Among 12 crystals that contain gallium, I look for a band gap of 0.59 eV within 0.10 eV. Each candidate is calculated in turn with PBEsol in Quantum ESPRESSO 7.5.

The following table lists the mean atomic mass of all candidates, which is known beforehand.

| candidate | mean atomic mass (u) |
|---|---|
| Sc3AlGa2N6 (Cm) | 32 |
| Al5GaSb4P2 (Cm) | 63 |
| AlGa3Sb2N2 (Pmm2) | 63 |
| Ga3In2Sb3N8 (Pm) | 57 |
| ScAl6GaN8 (C2/m) | 24 |
| GaIn2Sb2N (I-4m2) | 93 |
| Al5GaN6 (P31m) | 24 |
| Ga2In5N7 (R3m) | 58 |
| Ca2Ga2HgO6 (R-3m) | 47 |
| AlGa3O6 (R-3) | 33 |
| Sc2GaInCd2C4 (I-42m) | 55 |
| Al3GaIn6P10 (C2) | 57 |

For crystals that contain gallium, earlier results indicate that the band gap is mostly smaller where the mean atomic mass is higher. This guides my choice. Sc2GaInCd2C4 is calculated first and gives 0.41 eV. Too low. A crystal with a lower mean atomic mass comes next, namely AlGa3O6 at 33 u, which gives 3.30 eV. Since the value is too high, the next candidate should have a higher mean atomic mass. I take Ca2Ga2HgO6 (47 u), which yields 0.61 eV. This crystal is the one sought, as its value is close enough to 0.59 eV to meet the tolerance.